### Finding a wanted bulk modulus among crystals that contain aluminium

The aim is to find, among 9 crystals that contain aluminium, one with a bulk modulus of 123.3 GPa ± 4.0 GPa. Candidates are calculated one by one with MACE-MPA-0 in MACE 0.3.16. Earlier calculations provide the volume per atom for all candidates. They are listed here.

| candidate | volume per atom (Å³) |
|---|---|
| AlIn5Pd3 (P3m1) | 21.80 |
| Al6Ni3Ag (P-3m1) | 14.83 |
| AlGa3Sb2As2 (Amm2) | 26.63 |
| AlAuTeSe (P4/nmm) | 23.66 |
| Al2Ni3Cu (P-6m2) | 11.91 |
| Al2GaAg3O6 (C2/m) | 11.84 |
| TaNbAl2O8 (I-4) | 10.02 |
| Al2GaAsN2 (P2_1) | 14.13 |
| Al5Ga5As2C6 (P3m1) | 14.08 |

Earlier data on crystals that contain aluminium show a trend. A larger volume per atom mostly comes with a lower bulk modulus.

AlIn5Pd3 is calculated first. The bulk modulus is 71.8 GPa. This is too low. A crystal with a smaller volume per atom is next: Al6Ni3Ag, with 14.83 Å³. It gives 126.3 GPa. This crystal is the one that was looked for.